Suppose we want the minimum direct gap of Ga2InP3 (P3m1) to be 1.482 eV, within 0.003 eV. At which biaxial strain in the (0001) plane does this happen? We find out through calculations with r2SCAN, run in VASP 6.6.1. Only -2.25, -1.5, -0.75 and 0 % are available as settings for the runs, and any answer must be chosen from among them.

The first run is made at -0.75 % and gives a value of 1.444 eV. The value falls short of the target, but we need a second point to see the trend. At -2.25 % we obtain 1.481 eV. That result is close enough to the target, 1.482 eV, and the search ends after two runs.